**Biaxial strain in the (0001) plane as a means of setting the maximum atomic spin moment of MnTe (NiAs type)**

We determine the biaxial strain in the (0001) plane at which the maximum atomic spin moment of MnTe (NiAs type) reaches 1.861 μB to within 0.020 μB, using LDA calculations in VASP. The search is restricted to the discrete settings -1.2, 0, +1.2 and +2.4 %.

An initial run at 0 % yields 1.606 μB.

The value so far is below the target. To establish the direction of change, a second run is made at +2.4 %, returning 1.872 μB.

The result agrees with 1.861 μB to within the tolerance, so the search ends here, after two runs in total.

Interpolation between runs places the exact target of 1.861 μB at approximately +2.30 %.